## Finding the strain along [010] under uniaxial stress that gives Mg2PN3 (Cmc2_1) a chosen band gap

The aim is to find the strain along [010] under uniaxial stress at which the band gap of Mg2PN3 (Cmc2_1) reaches 3.64 eV, within 0.01 eV. Calculations with AM05 in SIESTA answer this. The geometries used here come from an earlier relaxation with HSE06. Only the settings -2.4, -1.2, 0, +1.2 and +2.4 % are accessible in the calculations.

At -2.4 %, the result is 3.91 eV. The first run was made at an extreme setting. Its result was too high. This left only the settings on one side as candidates. The next choice was -1.2 %, which gave 3.85 eV.

A linear estimate from the last two results points to about +3.0 %. The run at +2.4 %, the closest available setting, gives 3.65 eV. This value is within the tolerance. The search ends after three runs.